Target: a minimum direct gap of 1.65 eV, with a tolerance of 0.10 eV. Candidates: 11 crystals of three elements. Each is calculated in turn with HSE06@PBE in GPAW. These calculations start from structures that had already been relaxed with PBE. The mean atomic masses of all candidates are available beforehand and listed here:

```
candidate         mean atomic mass (u)
Na3ClO (Pm-3m)                    24.1
TaAsO5 (Pnma)                     48.0
WPb2O5 (Pnma)                     84.8
BaMg2As2 (P-3m1)                  67.2
ZnCdSe2 (I-42d)                   83.9
Hf3GeO8 (Pmmm)                    61.3
KAgO (I4/mmm)                     54.3
Li4Br3Cl (Pm-3m)                  37.9
AlIn3N4 (C2/m)                    53.4
KSrBr3 (P4/mbm)                   73.3
ZnCdTe2 (I-42d)                  108.2
```

Earlier results for crystals of three elements point to a trend. A higher mean atomic mass mostly comes with a smaller minimum direct gap, so we pick candidates accordingly.

The calculation for Hf3GeO8, our first candidate, gives a minimum direct gap of 3.06 eV. The value is above the target. A higher mean atomic mass is therefore sought, and ZnCdSe2 (83.9 u) is calculated next, giving 1.60 eV. This is the crystal we were looking for, so the search ends here.